## Finding the share of Cl replaced by Br that gives MgZnCl4 (C2/m) the right lattice parameter b

At what share of Cl replaced by Br does MgZnCl4 (C2/m) arrive at a lattice parameter b of 6.2863 Å, give or take 0.0200 Å? The search below answers this with LDA calculations in SIESTA. Runs are available at 0, 37.5, 75 and 100 % and at no other settings.

At 75 %, the opening run comes out at 6.4495 Å.

The result lies above the target. To find out which way to go, a second run is made at 37.5 %, and it gives 6.2944 Å.

The result sits close enough to the target to count as a hit, and the search finishes after two runs.